Among 11 sheets that contain selenium, one is wanted with an electron affinity of 4.894 eV, give or take 0.050 eV. The electron affinity comes from HSE06@PBE calculations in GPAW, run for one candidate at a time. The structures used here come from an earlier relaxation with PBE. From earlier calculations, the candidates have the following values of band gap.

| candidate | band gap (eV) |
|---|---|
| Ge4TeSe2S | 1.5 |
| In3Se2S | 2.2 |
| Bi4Se3S3 | 1.9 |
| Y2Se3 | 3.0 |
| GeSnSe4 | 0.8 |
| Al6Se5S | 2.8 |
| Bi3SbSe6 | 1.2 |
| Zr2Se3S | 1.5 |
| Ga3In3Te2Se4 | 2.0 |
| Zr2Hf2Te3Se3S2 | 0.6 |
| GeAsSe | 2.6 |

Earlier results for sheets that contain selenium show that those with a larger band gap mostly have a smaller electron affinity, which helps guide the choice.

1. A first calculation for Al6Se5S yields an electron affinity of 3.623 eV.
2. That is too low, so the next candidate has a smaller band gap: Bi3SbSe6, with 1.2 eV. It gives 4.895 eV.

This is the crystal that was being looked for, so the search ends here.